Choosing the share of As replaced by Sb for a desired mean nearest-neighbour distance in Ga2AsP (Pm)

This section determines the share of As replaced by Sb for which Ga2AsP (Pm) attains a mean nearest-neighbour distance of 2.4311 Å, to within 0.0040 Å, using MACE-MPA-0 calculations in MACE. Runs can be carried out only at 0, 33.3, 66.7 and 100 %, so the answer has to be found among these settings.

As a starting point, a run at 0 % yields 2.4075 Å.

The search began at one of the two extreme settings, and the value obtained there was too low. This leaves only the settings on a single side as options, and 66.7 % was run next. It gave 2.4436 Å.

The last two runs define a straight line that crosses the target at about 44 %. Of the available settings, 33.3 % is closest, and it yields 2.4219 Å.

The search ends without a setting that meets the target of 2.4311 Å. It lies between the results of 33.3 % and 66.7 %, two neighbouring settings, and neither is close enough. The nearer one is 33.3 %, which gives 2.4219 Å. Joining the two results by a straight line, one would expect to reach the target at about 47 %.